**Pressure required for a target lattice parameter a in SrEuZrHfO6 (F-43m)**

This entry documents a search for the pressure at which SrEuZrHfO6 (F-43m) attains a lattice parameter a of 8.195 Å (tolerance 0.005 Å), using MACE-MPA-0+D3(BJ) in MACE. Results exist for the settings 0, 2, 4 and 6 GPa only. Intermediate settings were not computed.

A first calculation at 4 GPa gives 8.225 Å.

As pressure usually shortens the lattice parameters, and the value obtained so far was too high, the search continued with 6 GPa. The result was 8.196 Å. This is within the tolerance, and the search ends here.